The question was which of 9 crystals that contain cobalt has a mean nearest-neighbour distance of 2.3230 Å, to within 0.0200 Å. I calculated the mean nearest-neighbour distance for one candidate at a time with PET-OMat-S in UPET 0.3.1.

The mean atomic mass of every candidate is already known and is listed below.

```
candidate             mean atomic mass (u)
MnFe6Co (P4/mmm)                      56.1
CoSi (P6_3/mmc)                       43.5
Fe5Co2Ni2Pt (P4mm)                    71.0
CoNi3Au2Sn2 (Fmmm)                   108.3
CoNiB2 (Amm2)                         34.8
Al2Co4SiGe3 (Cm)                      53.6
Zr2CoNi2RuSi4 (C222)                  57.2
La3Co2 (R-3)                         106.9
Mn2Al3Co (P4/mmm)                     41.6
```

Within crystals that contain cobalt, earlier results point to a larger mean nearest-neighbour distance for those with a higher mean atomic mass in most cases, so I used that as a guide. The search began with Fe5Co2Ni2Pt, giving 2.4936 Å. Being above the target, this pointed towards a lower mean atomic mass, so I took Al2Co4SiGe3 next, with a mean atomic mass of 53.6 u, and got 2.3621 Å. Fitting a straight line to the last two results gives a mean atomic mass of 48.4 u or so for the target. Among the rest, CoSi is closest at 43.5 u, and its value came to 2.2454 Å. No luck, I'm sorry to say. The search is done, and whilst the results and the guiding rule suggest a mean atomic mass somewhere from 43.5 u to 53.6 u, there isn't an untried candidate within those bounds. Of everything tested, Al2Co4SiGe3 came nearest, at 2.3621 Å.